### Which of the crystals that contain mercury has the wanted Debye temperature?

Among 9 crystals that contain mercury, we look for one with a Debye temperature of 264.30 K, within 4.00 K. We calculate candidates one by one with MACE-MPA-0+D3(BJ) in MACE. The next table collects the mean nearest-neighbour distance for each candidate, as found in earlier calculations.

```
candidate    structure  mean nearest-neighbour distance (Å)
Zn3Cd2HgS6          Pm                               2.3928
Hg2GeSnAs3P         P1                               2.4575
HgCdSe2             Cm                               2.6647
Zn4CdHgS6           Pm                               2.3643
MgZn3Hg2O6          C2                               2.0334
Hg2GeSnP4          I-4                               2.4099
Zn5Hg3O8            Pm                               2.0357
ZnBeHgTe3           Cm                               2.5387
Cu2HgSiSe4         I-4                               2.3845
```

For crystals that contain mercury, earlier results link a larger mean nearest-neighbour distance to a lower Debye temperature in most cases. We let this steer the search.

Our first choice, HgCdSe2, yields 137.20 K. Since the value lies below the target, we move to a smaller mean nearest-neighbour distance and take Zn5Hg3O8, at 2.0357 Å. It yields 241.28 K. The result falls short, so we pick MgZn3Hg2O6, whose mean nearest-neighbour distance is smaller at 2.0334 Å. We obtain 262.98 K. So this is the crystal we want. The search takes three runs in total.